At which pressure does the lattice parameter b of Hf2Pb2N3F3 (Pmmm) reach 4.18 Å, within 0.01 Å? PBE calculations in the unnamed plane-wave code are used to find out. Runs are available only at 0, 4, 8, 12 and 16 GPa.

The first run, at 0 GPa, gives 4.24 Å.

The last result is too high. Given that pressure usually shortens the lattice parameters, the search continues with 8 GPa. The result there is 4.18 Å. This meets the target of 4.18 Å within the allowed deviation. No further runs are needed.